**Search over pressure for a chosen lattice parameter a in BaSrPt2O6 (P-6m2)**

The question is which pressure gives BaSrPt2O6 (P-6m2) a lattice parameter a of 5.4619 Å, within 0.0070 Å. It is answered by calculations with r2SCAN, carried out in VASP. Calculations are available only at the following settings: 0, 2.5, 5 and 7.5 GPa.

The first setting tried is 7.5 GPa, and the value there is 5.4179 Å.

As the result to date is too low, and because pressure usually shortens the lattice parameters, the search moves to 5 GPa. This gives 5.4602 Å. As this falls within the tolerance, the search is complete.